# Matching a wanted Young's modulus among crystals that contain molybdenum

Here the question is which crystal among 14 crystals that contain molybdenum reaches a Young's modulus of 405.05 GPa, within 10.00 GPa. We calculate the Young's modulus candidate by candidate with PET-OMAD-S in UPET 0.3.1.

The following table shows the formation energy for each candidate, as obtained in earlier calculations.

| candidate | structure | formation energy (eV/atom) |
|---|---|---|
| WMoSi4 | P2 | -0.4830 |
| Mo2SbAs | P-6m2 | -0.0554 |
| Ag2Mo3 | C2/m | 0.4606 |
| ZrTiMo2Si4 | Pmm2 | -0.4201 |
| Zr3Ta2MoC6 | P3m1 | -0.7346 |
| ZrTiMo2Si8 | Pm | -0.4852 |
| ZrMoCN | P4/mmm | -0.8561 |
| TaMoSi2Ge2 | Cm | -0.3776 |
| NbMo3N4 | C2/m | -0.7667 |
| ZrHf2MoSi8 | C222 | -0.5995 |
| NbMo3 | R-3m | -0.0561 |
| Mo6SbTe8 | R-3 | -0.1358 |
| HfMoSi | P-62m | -0.7214 |
| V3MoN4 | P-6m2 | -1.2299 |

The choice of candidates is guided by earlier results for crystals that contain molybdenum, in which a higher formation energy mostly comes with a lower Young's modulus.

The first candidate is NbMo3N4, and the calculation gives 509.28 GPa. Too high. A crystal with a higher formation energy should bring us closer, so we try WMoSi4 with -0.4830 eV/atom, which gives 332.20 GPa. A straight line through the last two results puts the target at a formation energy of about -0.5997 eV/atom. Of the candidates left, ZrHf2MoSi8 is closest, at -0.5995 eV/atom. It gives 246.73 GPa. The result for ZrHf2MoSi8 moved away from the target, against the rule of thumb, so the formation energy is not all that counts. We continue the search. Because the value is below the target, we look for a lower formation energy and take Zr3Ta2MoC6 (-0.7346 eV/atom). Its result is 404.48 GPa. The search among the crystals is complete, since this one meets the target of 405.05 GPa.